# Setting the volume per atom of GeSn (zinc blende) by pressure

We need the pressure that brings the volume per atom of GeSn (zinc blende) to 27.53 Å³, within 0.10 Å³. Runs are made with PBE in SIESTA. We can run at 0, 1.5, 3, 4.5 and 6 GPa and at no other setting.

At 0 GPa, the first calculation gives 30.54 Å³. It is known that pressure lowers the volume per atom. The value is too high, so 1.5 GPa is the next setting. It gives 29.63 Å³.

By a straight line through the last two results, the target lies at about 5.0 GPa. Closest setting: 4.5 GPa. It gives 28.15 Å³. A straight line through the last two runs reaches the target at about 5.8 GPa. The nearest available setting is 6 GPa. It gives 27.55 Å³. The result is close enough to 27.53 Å³. The search ends here, after four runs.

All runs are listed below in the order they were made.

| pressure (GPa) | volume per atom (Å³) |
|---|---|
| 0 | 30.54 |
| 1.5 | 29.63 |
| 4.5 | 28.15 |
| 6 | 27.55 |